Target: an elastic constant C11 of 147 GPa, within 6 GPa. Candidates: 9 crystals of four elements. Each is calculated in turn with MACE-MPA-0, using MACE 0.3.16. Table: volume per atom for each candidate, from earlier calculations.

| candidate | volume per atom (Å³) |
|---|---|
| Al2In4PN5 (P3m1) | 15.7 |
| TiAlNiRh (P4mm) | 13.5 |
| Ga4In4Sb3As5 (P3m1) | 29.1 |
| CoAuPtSn (F-43m) | 16.8 |
| HfZn2SnO6 (R3) | 11.9 |
| Mg3Zn3Cd2O8 (P3m1) | 13.4 |
| LiTi4CuAg2 (P4mm) | 16.7 |
| TaNbAsP (P3m1) | 16.3 |
| Ba2TaInO6 (P4/mmm) | 14.9 |

Earlier results for crystals of four elements show that those with a larger volume per atom mostly have a lower elastic constant C11. This guides the choice.

TaNbAsP is calculated first and gives 270 GPa. To lower the result, the next crystal has a larger volume per atom: Ga4In4Sb3As5, 29.1 Å³, giving 79 GPa. To raise the result, the next crystal has a smaller volume per atom: CoAuPtSn, 16.8 Å³, giving 109 GPa. Too low, so next a crystal with a smaller volume per atom: LiTi4CuAg2, at 16.7 Å³. It gives 148 GPa. With this result the target 147 GPa is met, and this crystal is the answer.